Screening of crystals that contain lanthanum by transverse speed of sound

Among 10 crystals that contain lanthanum, the aim is to find one whose transverse speed of sound equals 2.34 km/s to within 0.06 km/s. Candidates are calculated one after another with PET-OMat-S in UPET 0.3.1.

The table below lists the mean nearest-neighbour distance of every candidate, taken from earlier calculations.

```
candidate	mean nearest-neighbour distance (Å)
LiLaCdAs2 (Pmmm)	2.8218
LaZnCo2Ni2 (Ama2)	2.5333
LaCdGe (P-6m2)	2.8945
LaZnSi (P6_3/mmc)	2.7205
LaEuVPO8 (I-4m2)	1.7826
La4Bi3Sb (Pm-3m)	3.3173
LaFeBiO (P4/nmm)	2.5336
LaAgSb2 (P4/nmm)	3.0568
LaHfN2 (P4/mmm)	2.4539
La2V2O7 (Fd-3m)	2.0699
```

For crystals that contain lanthanum, earlier results indicate that the mean nearest-neighbour distance and the transverse speed of sound mostly move in opposite directions: a larger mean nearest-neighbour distance tends to accompany a smaller value of transverse speed of sound. The choice of candidates follows this.

1. First, LiLaCdAs2 is calculated, giving a transverse speed of sound of 2.13 km/s.
2. The result lies below the target. The search therefore moves to LaFeBiO, whose mean nearest-neighbour distance is smaller at 2.5336 Å, and obtains 1.59 km/s.
3. The result for LaFeBiO moved away from the target, against the rule of thumb, so the mean nearest-neighbour distance does not account for everything. The search continues. To raise the value, the next candidate is LaEuVPO8, with a smaller mean nearest-neighbour distance of 1.7826 Å. Its result is 2.69 km/s.
4. A straight line through the previous two results reaches the target at a mean nearest-neighbour distance of about 2.0216 Å. Calculating La2V2O7, the closest remaining candidate at 2.0699 Å, gives 3.41 km/s.
5. The value for La2V2O7 departs from the expected trend and moves away from the target. This shows that the mean nearest-neighbour distance is not the sole influence. The search continues. To bring the value down, the next candidate is LaZnCo2Ni2, with a larger mean nearest-neighbour distance of 2.5333 Å. Its result is 2.38 km/s.

The crystal therefore meets the requirement, and no further candidate is examined.